**Selecting from crystals that contain niobium by density of states near the Fermi level**

Runs with revPBE in FLEUR are used to find a crystal with a density of states near the Fermi level of 0.36 states/eV per atom, within 0.04 states/eV per atom. There are 9 crystals that contain niobium to choose from, and they are calculated one at a time. Atomic positions and cells were relaxed beforehand with PBEsol. The following table gives the mean atomic mass of each candidate, known beforehand.

```
candidate	mean atomic mass (u)
NbRu (P4/mmm)	97.0
NbN (P-62m)	53.5
TaNb4N5 (C2/m)	62.3
TaNbN2 (C2/m)	75.5
Nb4Ru2CN (P-3m1)	75.0
Zr3NbN4 (Cmmm)	52.8
TaNb4P5 (C2/m)	70.7
TiNbMo2 (Heusler)	83.2
NbWMo2 (Heusler)	117.2
```

The choice of candidates is guided by earlier results. For crystals that contain niobium, those with a higher mean atomic mass mostly have a higher density of states near the Fermi level.

NbWMo2 is calculated first. It gives 0.49 states/eV per atom.

The value is above the target. The next candidate should have a lower mean atomic mass. NbRu has 97.0 u, and it gives 1.16 states/eV per atom.

Contrary to the rule of thumb, NbRu moved the result away from the target. Other factors besides the mean atomic mass play a part. The search goes on from here. Since the result was too high, the next candidate was chosen with a lower mean atomic mass. This was Zr3NbN4 (52.8 u), which gave 0.38 states/eV per atom.

At 0.38 states/eV per atom, Zr3NbN4 is within the tolerance. The search stops here.